**SiC2N4 (Pn-3m) and pressure: a step-by-step search for a wanted lattice parameter a**

Suppose we want the lattice parameter a of SiC2N4 (Pn-3m) to be 6.5806 Å, within 0.0040 Å. At which pressure does this happen? We find out through calculations with HSE06, run in VASP. Only 0, 1, 2, 3 and 4 GPa are available as settings for the runs, and any answer must be chosen from among them.

We begin with a first run at 0 GPa, which gives 6.6355 Å.

With a value that is too high, we can use what physics tells us to pick the next setting. In this case pressure usually shortens the lattice parameters, which points toward 2 GPa, and that setting gives 6.5980 Å.

The last two runs define a straight line that crosses the target at around 2.9 GPa. At 3 GPa, the closest setting to that, the result is 6.5803 Å.

This is close enough to 6.5806 Å to count as a match, so no further runs are needed. In total we made three runs.